We look for a crystal among 10 crystals that contain oxygen whose bulk modulus is 156 GPa, to within 3 GPa. Each candidate is calculated in turn, using MACE-MPA-0 in MACE. For each candidate, the formation energy is already available from earlier calculations. These values are collected in the following table.

| candidate | formation energy (eV/atom) |
|---|---|
| Al4GaCuO8 (F-43m) | −2.61 |
| CuSnO3 (Pca2_1) | −1.24 |
| Cu4SeSO10 (Cm) | −0.90 |
| Y2Si3N4O3 (P-42_1m) | −2.19 |
| BaSrHfSnO6 (P4/mmm) | −2.93 |
| MgZn5O6 (C2) | −1.77 |
| CdCu2SnO4 (C2/m) | −1.18 |
| Na2NbOsO6 (R-3) | −1.98 |
| Y2ScAlO6 (P-6m2) | −3.52 |
| KSrNbPO6 (F-43m) | −2.34 |

Among crystals that contain oxygen, a higher formation energy mostly goes with a lower bulk modulus. The search uses this rule to choose the next candidate.

Candidate one is KSrNbPO6. Its calculated bulk modulus is 171 GPa. This is too high. A crystal with a higher formation energy is next: Na2NbOsO6, with −1.98 eV/atom. It gives 136 GPa. From a linear estimate through the last two points, the target lies at a formation energy of about −2.19 eV/atom. Y2Si3N4O3, at −2.19 eV/atom, comes closest and returns 167 GPa. After three runs, the screening stops without a suitable crystal. The wanted formation energy should lie between −2.19 eV/atom and −1.98 eV/atom, given the results and the rule that guided the search. No candidate left to try falls inside this window. The nearest value came from Y2Si3N4O3, with 167 GPa.